Here we search for the share of Zn replaced by Be that gives Mg3Zn3Cd2S8 (Cmm2) a lattice parameter b of 7.816 Å, with a tolerance of 0.030 Å, by running PET-OMat-S calculations in UPET 0.3.1. Runs are available at 0, 33.3, 66.7 and 100 % and at no other settings.

We start at 100 % and get 7.618 Å. The value from the first run, made at the end of the range, is too low. The remaining settings all lie on one side, so 33.3 % comes next. It yields 7.895 Å. The straight line through our last two points crosses the target near 52 %. Running at 66.7 %, the closest setting, gives 7.767 Å. No setting reaches the target within the tolerance. The target of 7.816 Å lies between the results for the neighbouring settings 33.3 % and 66.7 %, but neither result is close enough. The closest is 66.7 %, with 7.767 Å. A straight line between the two results reaches the target at about 54 %.

It helps to collect all the runs in one place, so the table below gives them in the order they were made.

| share replaced (%) | b (Å) |
|---|---|
| 100 | 7.618 |
| 33.3 | 7.895 |
| 66.7 | 7.767 |